This section determines the pressure at which the volume per atom of In12CuAg2Au (Pmm2) reaches 23.84 Å³, within 0.04 Å³, using r2SCAN calculations in GPAW 26.7.0. Runs can be carried out at 0, 0.5, 1 and 2 GPa, and at no other setting.

The first run, at 0 GPa, gives 24.27 Å³.

Physical reasoning fixes the next step. The present value is too high, and pressure lowers the volume per atom, so the search continues with 1 GPa, giving 23.83 Å³.

The result therefore matches the target of 23.84 Å³ within the tolerance, and no further runs are needed.